The question is which of 11 crystals that contain gallium has a refractive index of 1.8, within 0.1. We calculate the refractive index for one candidate at a time, with PBEsol in VASP. Previous calculations provide the minimum direct gap of all candidates, and we summarise them in the table that follows.

<table>
<tr><th>candidate</th><th>minimum direct gap (eV)</th></tr>
<tr><td>Cs2LiGaH4F2 (C2/m)</td><td>2.4</td></tr>
<tr><td>GaAl3N4 (P-43m)</td><td>3.3</td></tr>
<tr><td>ScGaInN3 (P3m1)</td><td>1.8</td></tr>
<tr><td>Al2GaB3N6 (P3m1)</td><td>3.6</td></tr>
<tr><td>ScGaB2N4 (Cm)</td><td>2.1</td></tr>
<tr><td>LiGaSiO4 (C2/m)</td><td>3.5</td></tr>
<tr><td>Al4GaAsP4 (Cm)</td><td>1.7</td></tr>
<tr><td>Li2Ga2TeO3 (C2)</td><td>1.9</td></tr>
<tr><td>Ga2SiS (I-42d)</td><td>1.4</td></tr>
<tr><td>AlGa3O6 (Pm)</td><td>2.3</td></tr>
<tr><td>Sc2GaInO6 (P-3m1)</td><td>2.1</td></tr>
</table>

Earlier results for crystals that contain gallium show that those with a larger minimum direct gap mostly have a lower refractive index. This guides the choice of the next candidate.

The first candidate is Sc2GaInO6. Its refractive index comes out as 2.2. The result is above the target. We therefore choose a candidate with a larger minimum direct gap, namely AlGa3O6 (2.3 eV), and obtain 2.0. From a linear estimate through the two most recent results, the target should lie at a minimum direct gap of about 2.5 eV. The next candidate is Cs2LiGaH4F2, with 2.4 eV, and it gives 1.8. This value matches the target of 1.8, so the crystal is the one sought, and we stop here.